Which of 16 crystals that contain carbon reaches a density of 3.70 g/cm³, within 0.30 g/cm³? Each candidate is calculated in turn with PBE in VASP 6.6.1.

The mean atomic mass of each candidate is already known and is listed below.

```
candidate    structure  mean atomic mass (u)
Nb3CN2            Pmmn                  53.1
Si7C              Amm2                  26.1
Hf4ZnPbC2        P-6m2                 126.3
La3V3Tl2C2       P-4m2                 100.2
TaNb2CN2            Pm                  67.8
V4MoAs4C          P3m1                  61.1
SnC2O6            C222                  26.5
Nb8Al2C3N3       P-3m1                  54.7
Ta3Nb3C4N2          C2                  74.8
Si6PbC             R3m                  48.5
Cr4MoAs4C         P3m1                  61.6
Si2PbC3           Imm2                  49.9
Ta3Nb3Ru2C4      P-3m1                  89.3
ZrHf3C2N2         C2/m                  84.8
Hf2TaVC2            Cm                 102.1
VWCN              Pmm2                  65.2
```

Since earlier results for crystals that contain carbon mostly pair a higher mean atomic mass with a higher density, the search is steered accordingly. For Ta3Nb3C4N2, the first candidate, the density comes out as 10.33 g/cm³. Since the result lies above the target, the next candidate should have a lower mean atomic mass. The choice is Si7C (26.1 u), giving 2.45 g/cm³. The last two results, joined by a straight line, point to a mean atomic mass of about 33.8 u. Of the remaining crystals, SnC2O6, with 26.5 u, is closest and gives 3.57 g/cm³. The result meets the target of 3.70 g/cm³ within the tolerance, so this is the crystal sought.